Goal: find the share of Se replaced by Te that brings the lattice parameter a of ZnHgSeS (P3m1) to 4.1665 Å, give or take 0.0090 Å. Method: MACE-MPA-0, code: MACE 0.3.16. Only 0, 25, 50, 75 and 100 % are available as settings for a run.

Our first setting is 50 %. It gives 4.2278 Å.

Above target. To learn which way the value moves, we run at 75 % as well and obtain 4.2732 Å.

Drawing a straight line through the last two points puts the target near 16 %. So we go to 25 %, which gives 4.1828 Å.

Since the last step fell short, the next setting is 0 %, beyond it. It yields 4.1379 Å.

Between the neighbouring settings 0 % and 25 % the result passes through 4.1665 Å, but neither run lands within the tolerance. The nearest is 25 % with 4.1828 Å. A straight line between the two results puts the crossing at about 16 %. No setting is found.